Goal: among 11 single layers, find one with an electron affinity of 3.508 eV within 0.090 eV. The electron affinity is computed with PBE in GPAW for one candidate after another. The crystal structures were relaxed beforehand with r2SCAN.

From earlier calculations I already have the band gap of every candidate. They are listed here.

| candidate | band gap (eV) |
|---|---|
| ZrSn3S8 | 0.7 |
| HfSn3S8 | 0.8 |
| Bi2Sb4Te3Se6 | 0.7 |
| VReS4 | 1.1 |
| CrAsS4 | 0.3 |
| GaInTe2 | 1.5 |
| TiSn3S8 | 0.5 |
| ZrSn2Se6 | 0.3 |
| VReTe4 | 0.6 |
| InTe | 1.5 |
| Al4Se3S | 2.0 |

Earlier results for single layers show that those with a larger band gap mostly have a smaller electron affinity. This relation guides the choice among the candidates.

1. First run: Bi2Sb4Te3Se6, giving 4.538 eV.
2. The value lies above the target, which points to a larger band gap. The next candidate is GaInTe2, with 1.5 eV, and it yields 3.553 eV.

This is the crystal I was looking for, so the search ends here.